**Matching a set band gap among crystals of three elements**

Using PBE+D3(BJ) in CP2K, candidates from 13 crystals of three elements are calculated in turn to find a band gap of 1.170 eV, within 0.200 eV. The crystal structures had been relaxed with PBEsol before these calculations. The mean atomic mass is already known for every candidate and is listed below.

```
candidate          mean atomic mass (u)
Ga2AuBi3 (P6/mmm)                 160.6
K2MgCl4 (I4/mmm)                   34.9
AlGa2N3 (Imm2)                     34.7
SiSn3O8 (Cmmm)                     42.7
SrCuP (P6_3/mmc)                   60.7
SnSiO4 (C2)                        35.1
La2HC (R-3m)                       72.7
SrPbF4 (P4/mmm)                    61.8
GeSn3O8 (Cmmm)                     46.4
Ca2SeS (R-3m)                      47.8
AlInTe3 (R-3)                     104.9
GaInO3 (Cm)                        46.5
SrZn2Ag (P4/mmm)                   81.6
```

Among crystals of three elements, a higher mean atomic mass has mostly gone with a smaller band gap in earlier results, so that guides which candidate to try.

First candidate: GeSn3O8, with a band gap of 0.745 eV.

To raise the result, the next crystal has a lower mean atomic mass: SnSiO4, at 35.1 u. Its calculation gives 3.149 eV.

The last two results give a linear estimate of about 44.4 u for the mean atomic mass. Among the remaining crystals SiSn3O8 is closest, at 42.7 u. It gives 1.198 eV.

Found after three runs: this crystal is within the tolerance of the target value.